### Finding the biaxial strain in the (0001) plane that gives Li2TaNbO6 (R-3) a wanted volume per atom

For Li2TaNbO6 (R-3) I look for the biaxial strain in the (0001) plane that brings the volume per atom to 10.69 Å³ within 0.02 Å³. The runs are PET-MAD-S 1.6 calculations done in UPET. For this question I am restricted to runs at -1, 0, +1 and +2 %.

At 0 % the result is 10.57 Å³.
With the value too low at this point, I use the fact that stretching a crystal usually gives it more volume. Accordingly I run +1 % next, which gives 10.70 Å³.
This is within the tolerance, so I stop here.
Exactly 10.69 Å³ would, by interpolation between the runs, lie at about +0.92 %.